# The mean nearest-neighbour distance of NbMo3 (Cmmm) as a function of strain along [010] under uniaxial stress

At which strain along [010] under uniaxial stress does the mean nearest-neighbour distance of NbMo3 (Cmmm) come to 2.7341 Å, within 0.0003 Å? We answer this with calculations using optB88-vdW in VASP 6.6.1. Only the settings -2, -1, 0, +1 and +2 % were available for the calculations.

The first run, at 0 %, gives 2.7310 Å. Since the value is too low and one run leaves the direction open, we add a run at -1 %, giving 2.7343 Å. Since the result now agrees with the target within the tolerance, no further runs are needed.